Finding the biaxial strain in the (0001) plane at which LiTi2BiO6 (R3) reaches a set in-plane stress

For LiTi2BiO6 (R3) I look for the biaxial strain in the (0001) plane that brings the in-plane stress to 5.57 GPa, give or take 0.60 GPa, using r2SCAN in VASP 6.6.1. Runs are possible at -2, -1, +1 and +2 % only, so I have to work with those points.

Run 1, at -1 %, gives -2.89 GPa.

The value so far is too low. Since more stretching needs more tensile stress, I moved to +2 %, which gives 5.38 GPa. That is within the tolerance, so I stop here after two runs.